**The density of crystals with the zinc-blende structure and the search for a target value**

Using PBE in CP2K, we calculate the density of 13 crystals with the zinc-blende structure one by one until a value of 5.720 g/cm³, within 0.200 g/cm³, is found. For every candidate we already know the mean atomic mass, as given in the following table.

```
candidate  mean atomic mass (u)
HgS                         116
BiP                         120
BP                           21
PtSi                        112
GaN                          42
TaAs                        128
NbC                          52
BSb                          66
HfGe                        126
ZnTe                         96
BN                           12
CuF                          41
BAs                          43
```

The search is guided by a trend seen in earlier results for crystals with the zinc-blende structure, namely that those with a higher mean atomic mass mostly also have a higher density.

For BN, the first candidate, the calculation yields 3.449 g/cm³.

Too low. Following the rule of thumb, we move to a higher mean atomic mass and calculate BSb (66 u), which gives 5.944 g/cm³.

From a straight line through the two latest results, the target should be near a mean atomic mass of 61 u. The nearest candidate left is NbC, at 52 u, with a result of 6.162 g/cm³.

Contrary to the rule of thumb, NbC takes us further from the target. The mean atomic mass evidently does not decide the matter alone, and we continue. Since the value is too high, we choose GaN, which has a lower mean atomic mass of 42 u. The calculation yields 5.836 g/cm³.

This is close enough to the target of 5.720 g/cm³, so this is the crystal we set out to find.